# Which of the crystals that contain oxygen reaches a target elastic constant C44

Among 14 crystals that contain oxygen, we look for an elastic constant C44 of 63.13 GPa within 8.00 GPa, computing each candidate with r2SCAN in VASP.

We take the volume per atom of each candidate from earlier calculations and collect it in the table below.

```
candidate         structure  volume per atom (Å³)
CaSiO3     cubic perovskite                 9.137
WO3               ReO3 type                13.701
Rb2TaNbO6             Fm-3m                13.189
Ba3SnO                Pm-3m                32.643
GeSiO3     cubic perovskite                 9.162
WO3                    R-3c                13.140
HfO2               fluorite                10.617
GaBiSeO6               P312                12.069
BeO               rock salt                 5.952
Cd2GeO4               I-42d                14.500
GeSnO4              P-42_1m                10.701
AlInO3                  R3c                10.178
NiO                P4_2/mmc                 9.692
ReMoO6                 P4mm                13.550
```

Among crystals that contain oxygen, a larger volume per atom has mostly gone together with a lower elastic constant C44 in earlier results, and the search makes use of this.

The first candidate is BeO, and its elastic constant C44 comes out as 324.31 GPa. The result lies above the target. We move to a larger volume per atom and choose Ba3SnO (32.643 Å³), which yields 28.88 GPa. The result lies below the target. We move to a smaller volume per atom and choose Cd2GeO4 (14.500 Å³), which yields 35.09 GPa. Since the result is too low, we go to a smaller volume per atom: GaBiSeO6, at 12.069 Å³, gives 78.23 GPa. Drawing a straight line through the last two results, we expect the target at a volume per atom of about 12.920 Å³. The nearest candidate left is WO3 (R-3c) (13.140 Å³), which yields 56.66 GPa. With its value inside the tolerance around the target of 63.13 GPa, this crystal completes the search after five runs.